**Finding a crystal with a chosen minimum direct gap among crystals of three elements**

We have 10 crystals of three elements, and we want to find one with a minimum direct gap of 1.9 eV, within 0.1 eV. The minimum direct gap is calculated with B3LYP in VASP, one candidate at a time. These calculations did not relax the structures themselves. The structures had already been relaxed with PBEsol. For each candidate, the mean atomic mass is already available. The table below lists it.

| candidate | mean atomic mass (u) |
|---|---|
| NaInF4 (R-3m) | 35.6 |
| BaTiO3 (P4mm) | 46.6 |
| AlCuO2 (R-3m) | 30.6 |
| Al2InSb3 (I-4m2) | 89.0 |
| SrTiO3 (R3m) | 36.7 |
| Mg2TiO4 (Imma) | 22.9 |
| CaCd2P2 (P-3m1) | 65.4 |
| YInN2 (R-3m) | 57.9 |
| SiSnC2 (P6_3mc) | 42.7 |
| GaInN2 (P3m1) | 53.1 |

Earlier results for crystals of three elements show that those with a higher mean atomic mass mostly have a smaller minimum direct gap. We can use this to guide our choice among the candidates.

We begin the search with Mg2TiO4. The result is 4.6 eV.

Since the value exceeds the target, the next candidate should have a higher mean atomic mass. The calculation for YInN2, whose mean atomic mass is 57.9 u, gives 3.5 eV.

To bring the value down, a crystal with a higher mean atomic mass is needed. Al2InSb3, with a mean atomic mass of 89.0 u, gives 1.9 eV.

We can stop here: this crystal meets the target of 1.9 eV.